Calculations with MACE-MPA-0 in MACE are used to identify, among 13 crystals of three elements, a crystal with a longitudinal speed of sound of 6.93 km/s, within 0.10 km/s. Candidates are taken one at a time. For each candidate, the mean atomic mass is known in advance. The values are:

```json
[
  {"candidate": "ZrFeH2", "structure": "Cmmm", "mean atomic mass (u)": 37},
  {"candidate": "NaNbO3", "structure": "cubic perovskite", "mean atomic mass (u)": 33},
  {"candidate": "NbAl2Ni", "structure": "Heusler", "mean atomic mass (u)": 51},
  {"candidate": "MgNi5Te6", "structure": "P-31m", "mean atomic mass (u)": 90},
  {"candidate": "Cu3AuSn4", "structure": "P2/m", "mean atomic mass (u)": 108},
  {"candidate": "Ta2CoMo", "structure": "Heusler", "mean atomic mass (u)": 129},
  {"candidate": "MgTa2O6", "structure": "C2/m", "mean atomic mass (u)": 54},
  {"candidate": "HfNb3O8", "structure": "Pmmm", "mean atomic mass (u)": 49},
  {"candidate": "NbCoGe", "structure": "half-Heusler", "mean atomic mass (u)": 75},
  {"candidate": "NiPdGe2", "structure": "P4mm", "mean atomic mass (u)": 78},
  {"candidate": "TiCo2Sn", "structure": "Heusler", "mean atomic mass (u)": 71},
  {"candidate": "Ta3RuC2", "structure": "P6_3/mmc", "mean atomic mass (u)": 111},
  {"candidate": "AgGaS2", "structure": "I-42d", "mean atomic mass (u)": 60}
]
```

In selecting candidates, use was made of the observation that crystals of three elements with a higher mean atomic mass mostly have a lower longitudinal speed of sound, according to earlier results. The first calculation, for NbAl2Ni, yields a longitudinal speed of sound of 5.70 km/s. Since the result is too low, NaNbO3 is chosen next for its lower mean atomic mass of 33 u. Its calculated value is 8.43 km/s. To lower the result, a candidate with a higher mean atomic mass is selected: HfNb3O8 (49 u), giving 6.93 km/s. Its value lies within the tolerance, and it is thus the crystal sought.